Among 10 crystals that contain carbon, the aim is to find a crystal with an electronic permittivity of 3.192, within 0.060. Each candidate is calculated in turn, using r2SCAN+D3(BJ)-ATM in the unnamed plane-wave code.

Earlier calculations already provide the minimum direct gap for every candidate, and these values are collected in the following table.

```
candidate,structure,minimum direct gap (eV)
CaCO3,R-3c,5.92
CaZnC2O6,R-3,5.72
BaC2,C2/m,2.52
C5Br4,P2_1/c,2.09
ZnCO3,R-3c,5.35
ZnCdC2O6,R-3,4.79
CO2,I-42d,8.97
CdCN2,R-3m,2.82
ZnCd2C3N6,C2/m,2.87
MgCO3,R-3c,6.43
```

The choice is guided by earlier results for crystals that contain carbon, where the electronic permittivity is mostly lower when the minimum direct gap is larger. The first candidate is BaC2, whose electronic permittivity comes out as 3.388. With the last result too high, ZnCd2C3N6 is chosen next for its larger minimum direct gap of 2.87 eV. Its calculation gives 4.276. For ZnCd2C3N6 the value moved away from the target, which the rule of thumb did not predict. The minimum direct gap therefore does not decide the outcome alone, and the search continues. Since the result lies above the target, a crystal with a larger minimum direct gap is taken next: MgCO3, at 6.43 eV, which gives 2.668. From the last two points, a linear estimate suggests a minimum direct gap of roughly 5.27 eV. The candidate nearest to this is ZnCO3, with 5.35 eV, and its result is 3.240. This crystal is therefore the one the search was looking for, and the search ends after four runs.